SiSn (wurtzite): solving for the biaxial strain in the (0001) plane at a wanted mean nearest-neighbour distance

For SiSn (wurtzite), I searched for the biaxial strain in the (0001) plane that gives a mean nearest-neighbour distance of 2.6306 Å within 0.0010 Å, using PBE in Quantum ESPRESSO. The setting can only take the values -0.5, 0, +0.5 and +1 %.

I began at 0 % and got 2.6224 Å. The value so far is too low. Since stretching a crystal usually moves its atoms apart, the next setting to try is +0.5 %, which gives 2.6313 Å. That is close enough to 2.6306 Å to be within the tolerance, so no further runs are needed.